**A target band gap among crystals that contain sulfur**

This section looks for a crystal among 15 crystals that contain sulfur whose band gap is 1.513 eV, give or take 0.090 eV. Candidates are calculated one by one with PBEsol+D3(BJ) in SIESTA 5.4.2.

Each candidate's mean atomic mass is known in advance, as the following table shows.

```
candidate,structure,mean atomic mass (u)
Hg3TeS2,P3m1,132
CsCu3S2,C2/m,65
MgCd3Se2S2,R3m,73
GaS,R3m,51
In2SeS,P-3m1,85
CsAg3S2,C2/m,87
Cd2SeS,P3m1,84
Zn5SeS4,I-4m2,53
SnS2,Fd-3m,61
Na4Mg2Se3S,Fmm2,41
Ga2SeS,Cm,63
Zn4CdSe3S2,I-4m2,67
CaBiS2F,P4/nmm,66
ZnCdS2O8,Amm2,31
Zn2TeS,P6_3mc,73
```

The choice is guided by earlier results for crystals that contain sulfur: those whose mean atomic mass is higher mostly have a band gap that is smaller.

The search opens with ZnCdS2O8, and its band gap is 3.230 eV.

Since the result is above the target, the next candidate should have a higher mean atomic mass. We pick MgCd3Se2S2 (73 u), which gives 1.008 eV.

A linear estimate from the last two results points to a mean atomic mass near 63 u. The nearest remaining candidate is Ga2SeS, at 63 u, which yields 1.113 eV.

The last result is too low, which points to a crystal with a lower mean atomic mass. For GaS, with 51 u, we get 1.289 eV.

A straight line through the last two results puts the target at a mean atomic mass of about 36 u. Of the remaining candidates, Na4Mg2Se3S (41 u) comes closest, and it gives 2.514 eV.

The search ended without a match. Going by the results so far and the rule that guided the search, the wanted crystal should have a mean atomic mass between 41 u and 51 u, but none of the untried candidates falls in that range. The closest result was that of GaS, at 1.289 eV.